# Searching crystals of space group Pm for a target minimum direct gap

We want to find, among 8 crystals of space group Pm, one with a minimum direct gap of 0.953 eV, give or take 0.100 eV. Candidates are calculated one after another with HSEsol in VASP. Structures were not relaxed in these runs but taken from a prior relaxation with PBEsol. Below, each candidate is listed with its known mean atomic mass.

<table>
<tr><th>candidate</th><th>mean atomic mass (u)</th></tr>
<tr><td>Al2GaBN4</td><td>23.8</td></tr>
<tr><td>Al2GaInN4</td><td>36.8</td></tr>
<tr><td>YScAl4N6</td><td>27.2</td></tr>
<tr><td>ZrCu2PbTe4</td><td>117.0</td></tr>
<tr><td>GaIn2BN4</td><td>45.8</td></tr>
<tr><td>BaTiO3</td><td>46.6</td></tr>
<tr><td>Mg4TeSe2S</td><td>51.9</td></tr>
<tr><td>ZrCu2PbS4</td><td>69.2</td></tr>
</table>

For crystals of space group Pm, previous results suggest that the minimum direct gap is usually smaller when the mean atomic mass is higher. This steers the search.

A first calculation, for ZrCu2PbTe4, yields a minimum direct gap of 0.406 eV. Too low, then, so we look for a lower mean atomic mass and pick ZrCu2PbS4 (69.2 u). The result is 0.908 eV. This crystal is the one sought, which ends the search after two runs.